The aim is to find the pressure for which SiGeO4 (P6_3) has a mean nearest-neighbour distance of 1.6186 Å, to within 0.0010 Å. Calculations with PET-OMat-S, carried out in UPET 0.3.1, serve this purpose. Calculations can be performed only at the following settings: 0, 3, 6, 9 and 12 GPa.

A first calculation is carried out at 0 GPa and returns 1.6444 Å. It is known that pressure usually brings the atoms closer together. As the value at this stage is too high, the search proceeds to 3 GPa, which gives 1.6374 Å. According to a linear estimate from the last two runs, the target lies at about 11.1 GPa. The calculation is carried out at 12 GPa, the nearest available setting, and produces 1.6185 Å. With 1.6185 Å at 12 GPa, the target is reached. The search thus concluded after three runs.

For reference, the runs are tabulated below in the order of their execution.

```
pressure (GPa)  mean nearest-neighbour distance (Å)
0                                            1.6444
3                                            1.6374
12                                           1.6185
```